Search among crystals of three elements for a wanted band gap

Among 10 crystals of three elements, we looked for a crystal with a band gap of 2.2 eV, within 0.1 eV. Each candidate was calculated separately with PBEsol in ABINIT 10.8.3.

We started from the mean nearest-neighbour distance of the candidates, which earlier calculations had already provided, as given below.

| candidate | structure | mean nearest-neighbour distance (Å) |
|---|---|---|
| CuInS2 | P-4m2 | 2.3340 |
| ZrSiO4 | P2_12_12 | 1.8123 |
| Zr2HfS6 | P-3m1 | 2.5320 |
| KAsS2 | R-3m | 2.7235 |
| CsPbBr3 | cubic perovskite | 3.1772 |
| K2PdCl4 | I4/mmm | 2.6187 |
| GaAlN2 | P4/mmm | 2.0694 |
| CdSeO4 | Pmn2_1 | 1.7516 |
| Mg2SnO4 | Imma | 2.0233 |
| NaFeAs | P4/nmm | 2.5247 |

The choice of the next candidate followed earlier results for crystals of three elements, in which a larger mean nearest-neighbour distance was mostly accompanied by a smaller band gap.

GaAlN2 was taken first, and its band gap came out at 1.1 eV. That was too low, so a crystal with a smaller mean nearest-neighbour distance came next: CdSeO4, whose mean nearest-neighbour distance was 1.7516 Å. It gave 2.2 eV. That result matched 2.2 eV within the tolerance, so the search stopped after two runs.